Search over biaxial strain in the (0001) plane for BaVSe3 (P6_3/mmc). Target mean nearest-neighbour distance: 2.6983 Å ± 0.0020 Å. Method MACE-MPA-0, program MACE 0.3.16. Runs are possible only at -3, -1.5, 0, +1.5 and +3 %.

The starting run, at 0 %, yields 2.7128 Å. Current result: too high. Because stretching a crystal usually moves its atoms apart, −1.5 % is the setting to try next. The run gives 2.6995 Å. Close enough to the target of 2.6983 Å. Search finished.